This search asks which of 11 crystals with the antifluorite structure reaches a maximum zone-centre phonon frequency without LO shift of 60 cm⁻¹, within 10 cm⁻¹. The maximum zone-centre phonon frequency without LO shift is computed for a single candidate at each step, with PET-OMAD-S in UPET 0.3.1. Below, each candidate is listed with its mean atomic mass, which we already know.

```
candidate,mean atomic mass (u)
Be2Si,15
K2S,37
Ga2Au,112
Hg2Ge,158
In2Pt,142
Al2Au,84
Al2Pt,83
Zn2Si,53
Al2Ru,52
In2Au,142
Be2B,10
```

Among crystals with the antifluorite structure, a higher mean atomic mass has mostly gone with a lower maximum zone-centre phonon frequency without LO shift in earlier results, which helps us decide what to try.

1. Our first calculation is for In2Au, and it gives a maximum zone-centre phonon frequency without LO shift of 116 cm⁻¹.
2. That is too high, so the next candidate should have a higher mean atomic mass: Hg2Ge, with 158 u. It gives 65 cm⁻¹.

That meets the target of 60 cm⁻¹, and this crystal is the one we were after.